At which biaxial strain in its plane does the mean nearest-neighbour distance of Pt3Te2 (single layer) reach 2.6849 Å, within 0.0010 Å? Calculations with PET-OMat-S in UPET answer this. Runs are possible only at -2, -1, 0, +1 and +2 %.

At 0 %, the first run yields 2.6773 Å. Too low so far. To find the direction, we try +2 %. The result is 2.6697 Å. Drawing a straight line through the last two results gives about -2.0 %. The nearest setting we can use is -2 %. There the value is 2.6940 Å. The target is bracketed by the runs at -2 % and 0 %. We run at -1 % in between and get 2.6844 Å. The result lies within the tolerance. No further runs are needed.